Target ionisation energy among films with (110) faces that contain nitrogen

The aim is to find which of 11 films with (110) faces that contain nitrogen has an ionisation energy of 3.86 eV, within 0.10 eV. The ionisation energy is calculated with PBEsol in VASP, one candidate at a time.

Each candidate's mean nearest-neighbour distance, as obtained in earlier calculations, is given in the table.

| candidate | crystal structure | film | mean nearest-neighbour distance (Å) |
|---|---|---|---|
| Sc2Ga3N5(110) | – | 8 Å, Sc at the surface | 2.0680 |
| ScN(110) | rock salt | 12.7 Å | 2.1361 |
| Al5Ga2N7(110) | – | 11 Å, Ga at the surface | 1.8714 |
| HfMoN2O2(110) | C2/m | 11.2 Å | 1.8663 |
| ScAl2InN4(110) | Imma | 8.7 Å | 2.0749 |
| YAl2N3(110) | Cmc2_1 | 10.0 Å | 1.9224 |
| LiSi2N3(110) | Cmc2_1 | 4.6 Å | 1.7269 |
| Y2Sc3N5(110) | I4/mmm | 7.0 Å | 2.2224 |
| BN(110) | zinc blende | 5.1 Å | 1.4826 |
| Ti2SnBrN3(110) | P4/mmm | 4.3 Å | 2.0926 |
| CuSi2N3(110) | Cmc2_1 | 4.7 Å | 1.7199 |

Earlier results for films with (110) faces that contain nitrogen show that those with a larger mean nearest-neighbour distance mostly have a lower ionisation energy, which guides the choice.

The first candidate is Y2Sc3N5(110), with an ionisation energy of 3.24 eV. Too low, so we move to a smaller mean nearest-neighbour distance: ScN(110), with 2.1361 Å, gives 3.30 eV. To raise the result, Sc2Ga3N5(110) is chosen for its smaller mean nearest-neighbour distance of 2.0680 Å. It gives 3.10 eV. Sc2Ga3N5(110) takes the result further from the target, contrary to expectation from its mean nearest-neighbour distance. Other factors matter, and the search continues. Since the value falls short of the target, Al5Ga2N7(110) follows, with a smaller mean nearest-neighbour distance (1.8714 Å) and a result of 6.01 eV. Since the value exceeds the target, YAl2N3(110) follows, with a larger mean nearest-neighbour distance (1.9224 Å) and a result of 3.80 eV. The result is within tolerance, and the search ends with this crystal after five runs.